The question is which of 11 crystals of space group P4mm that contain selenium has a density of states near the Fermi level of 0.42 states/eV per atom, within 0.03 states/eV per atom. We calculate the density of states near the Fermi level one candidate at a time, with rev-vdW-DF2 in VASP 6.6.1.

For each candidate the mean nearest-neighbour distance is known from earlier calculations, and the values are as follows.

```
candidate     mean nearest-neighbour distance (Å)
Fe2SeI2O                                   2.4136
Mg2Hg2Te2SeS                               2.7465
Cu2ZnSnSe4                                 2.5209
Cr2SeS                                     2.3308
Hg3SnTeSe3                                 2.8554
Co2SeS                                     2.2029
Cr2TeSe                                    2.4734
ZnCdSe2                                    2.6162
CaZnSn2Se4                                 2.7531
Fe2TeSe                                    2.4304
CdPbSe2                                    2.7952
```

For crystals of space group P4mm that contain selenium, earlier results suggest that where the mean nearest-neighbour distance is larger, the density of states near the Fermi level is mostly lower. That points us toward the next candidate.

For Mg2Hg2Te2SeS, the first candidate, the density of states near the Fermi level is 0.26 states/eV per atom. The result falls short of the target. Next comes ZnCdSe2, with a smaller mean nearest-neighbour distance of 2.6162 Å, and it gives 0.41 states/eV per atom. So this is the crystal in question, and no further candidates need to be checked.